The question is which strain along [001] under uniaxial stress brings the density of ZrTiSi3Ge (C2) to 5.15 g/cm³, with a tolerance of 0.01 g/cm³. It is answered with r2SCAN calculations in VASP 6.6.1. No runs can be made at settings other than 0, +1.2, +2.4 and +3.6 %.

A first run at 0 % yields 5.19 g/cm³. So far the result is too high. It is known that stretching a crystal usually lowers its density. This points to +1.2 % as the next setting, and it gives 5.15 g/cm³. This is within the tolerance, and the search ends here.